The task is to find a crystal with a density of 8.1 g/cm³ among 11 crystals of space group Pm-3m. A result within 0.3 g/cm³ counts. We run AM05 in SIESTA 5.4.2, one candidate at a time.

We already know the mean atomic mass for every candidate. Here it is:

```
candidate  mean atomic mass (u)
Li8SeS3                    19.2
Zn3GaN                     56.0
GaCo3N                     52.1
BaCa3S4                    48.2
La4SbAs3                  112.8
Ca3PCl3                    36.8
Y3InN                      79.1
Sc3InN                     52.7
K8SeS3                     40.7
GaNi3N                     52.0
Na8SeS3                    29.9
```

For crystals of space group Pm-3m, past results show a trend. When the mean atomic mass is higher, the density is mostly higher as well. We let this guide the search. Our first calculation is for GaCo3N. It gives 8.5 g/cm³. Too high, so the next pick has a lower mean atomic mass. That is GaNi3N, at 52.0 u, and it comes out at 8.3 g/cm³. So this is the crystal that matches the target of 8.1 g/cm³. The search ends.